The aim is to find, among 12 crystals of space group P4mm, one whose density is 7.162 g/cm³ within 0.200 g/cm³. Candidates are done one at a time, with SCAN in GPAW. For all candidates the mean atomic mass is known in advance.

\begin{tabular}{lr}
\hline
candidate & mean atomic mass (u) \\
\hline
CsNbO3 & 54.8 \\
YMg2AsC & 44.9 \\
KNbO3 & 36.0 \\
BaTiO3 & 46.6 \\
Ti2CuAu & 89.1 \\
Ti2CuAg & 66.8 \\
YMg2PC & 36.1 \\
SrTiO3 & 36.7 \\
Ti2CuPt & 88.6 \\
PbTiO3 & 60.6 \\
CaZrIn3Sn3 & 104.0 \\
Hf2Si2SeS & 87.4 \\
\hline
\end{tabular}

Among crystals of space group P4mm, those with a higher mean atomic mass mostly have a higher density. Earlier results show this. The search uses it.

The search starts with CsNbO3. The result is 5.112 g/cm³. That is too low. The next candidate has a higher mean atomic mass. It is Hf2Si2SeS, at 87.4 u, and it gives 8.412 g/cm³. The result is above the target, so a crystal with a lower mean atomic mass comes next. This is Ti2CuAg, with 66.8 u. Its result is 7.226 g/cm³. This crystal meets the target of 7.162 g/cm³. The search stops here.